**Search among crystals of space group I4mm for a target maximum zone-centre phonon frequency without LO shift**

I looked among 10 crystals of space group I4mm for a maximum zone-centre phonon frequency without LO shift of 144.0 cm⁻¹, within 20.0 cm⁻¹. The maximum zone-centre phonon frequency without LO shift was calculated for one candidate after another, with PBEsol in SIESTA.

For each candidate, the mean nearest-neighbour distance is already known from earlier calculations. I collect these values in the following table.

```
candidate,mean nearest-neighbour distance (Å)
LaAl3Cu,2.59
YScInN3,2.26
WSiGe,2.64
BaPtSi3,2.64
LaAl3Pt,2.63
Nb3RuCN2,2.14
In2AuSn2,3.11
SrLaAlO4,2.08
LaAlPbO4,2.10
In2PdSn2,3.03
```

I relied on a trend seen in earlier results for crystals of space group I4mm: where the mean nearest-neighbour distance is larger, the maximum zone-centre phonon frequency without LO shift mostly falls.

My first calculation was for Nb3RuCN2. The result is 654.6 cm⁻¹.

Since the result is too high, the next candidate has a larger mean nearest-neighbour distance. I chose In2PdSn2 (3.03 Å), which gives 130.8 cm⁻¹.

This is the crystal sought, with a value that matches 144.0 cm⁻¹ within the tolerance.